# Finding the strain along [001] under uniaxial stress that gives BaNaTiBiO6 (F-43m) a desired mean nearest-neighbour distance

We ask at which strain along [001] under uniaxial stress the mean nearest-neighbour distance of BaNaTiBiO6 (F-43m) reaches 2.1599 Å, within 0.0009 Å, and answer this with PBE calculations in VASP 6.6.1. Runs are available at -2, -1, 0, +1 and +2 % and at no other settings.

Our first calculation was done at 0 %. It yields 2.1770 Å. The value so far is too high. Since stretching a crystal usually moves its atoms apart, the next run moved to −2 %, which gave 2.1604 Å. This is within the tolerance of the target value, so the search ends here after two runs.